# WMoSe2S2 (P-6m2): which strain along [1-100] under uniaxial stress gave the band gap we were after

We wanted to find the strain along [1-100] under uniaxial stress at which WMoSe2S2 (P-6m2) had a band gap of 0.519 eV, give or take 0.008 eV. For that we ran LDA in FLEUR. All the crystal structures had been relaxed beforehand with r2SCAN+D3(BJ), and those were the structures the calculations used. Only the settings -0.5, 0, +0.5 and +1 % are admissible for the calculations.

At 0 %, the starting point, the calculation gave 0.505 eV. The value was below the target, but a single point did not show the direction, so we tried +0.5 % next and got 0.466 eV. We had gone in the wrong direction, so we turned around and ran at -0.5 %, which gave 0.543 eV. In the end no setting worked. The target of 0.519 eV lay between the results for -0.5 % and 0 %, which were neighbours, but neither result fell within the tolerance. The closer one was 0 %, with 0.505 eV. A straight line between the two results reached the target at about -0.18 %.

Here are all the runs we just went through, in the order we did them.

```
strain (%)	band gap (eV)
0	0.505
0.5	0.466
-0.5	0.543
```